## Tuning the volume per atom of SnPb2SeS2 (Imm2) by biaxial strain in the (001) plane

For SnPb2SeS2 (Imm2) I look for the biaxial strain in the (001) plane that brings the volume per atom to 25.62 Å³ within 0.10 Å³. The runs are PBEsol calculations done in VASP. Only the settings -3, -1.5, 0, +1.5 and +3 % are open to calculation.

At 0 % the result is 25.92 Å³. The value so far is too high. Since stretching a crystal usually gives it more volume, I move to -1.5 %, which gives 25.44 Å³. I end the search without a match. Between -1.5 % and 0 %, two neighbouring settings, the result passes 25.62 Å³, yet both fall outside the tolerance. Of the two, -1.5 % comes closest with 25.44 Å³. Interpolating linearly, I place the target at about -0.9 %.